Target: an in-plane stress of -3.95 GPa, within 0.70 GPa, for YSc2N3 (P4/mmm). Setting varied: biaxial strain in the (100) plane. Method: LDA in Quantum ESPRESSO. Only the settings -1.5, -0.75, +0.75 and +1.5 % can be computed.

Starting at -1.5 %, the value is -7.33 GPa. It is known that more stretching needs more tensile stress. The value so far is too low, so the search continues with +0.75 %, which yields 3.36 GPa. By a linear estimate the target lies at about -0.79 %. The run at -0.75 %, the nearest setting, gives -3.57 GPa. The result lies close enough to -3.95 GPa, within the tolerance, and the search is complete.

The table gives every run from this text, in order of execution.

```
strain (%)  in-plane stress (GPa)
-1.5                        -7.33
0.75                         3.36
-0.75                       -3.57
```